### Finding a target formation energy among crystals that contain arsenic

The task is to find, among 13 crystals that contain arsenic, one with a formation energy of −0.3941 eV/atom, within 0.0090 eV/atom. Candidates are calculated one by one with PBE+D3 in SIESTA. The table lists the mean nearest-neighbour distance of each candidate. The values come from earlier calculations.

```
candidate,structure,mean nearest-neighbour distance (Å)
SiGe3As4O2,P1,2.059
GaIn4As2P3,R3m,2.557
In5SbAs4,Cm,2.688
Ga4In2Sb4AsP,P3m1,2.592
Ga4Sb2AsP,Pm,2.490
In4SbAsP2,Cm,2.626
Al3SbAsP,Imm2,2.486
Al4SbAsP2,Cm,2.434
Ga5InSb3As3,Cm,2.562
Ga2InSb2As,P3m1,2.617
Al2SbAs,P3m1,2.555
Al3InAs4,P-43m,2.509
Al5SbAs4,Cm,2.496
```

The choice rests on earlier results for crystals that contain arsenic. In these, the mean nearest-neighbour distance and the formation energy mostly rise together. The first candidate is In4SbAsP2. Its formation energy comes out at −0.1908 eV/atom. Since the result is too high, the next candidate has a smaller mean nearest-neighbour distance. This is Al4SbAsP2, with 2.434 Å. Its result: −0.4367 eV/atom. By a linear estimate the target lies at a mean nearest-neighbour distance near 2.467 Å. Among those left, Al3SbAsP is closest (2.486 Å). Its result: −0.3908 eV/atom. The tolerance is met, so this is the crystal we wanted.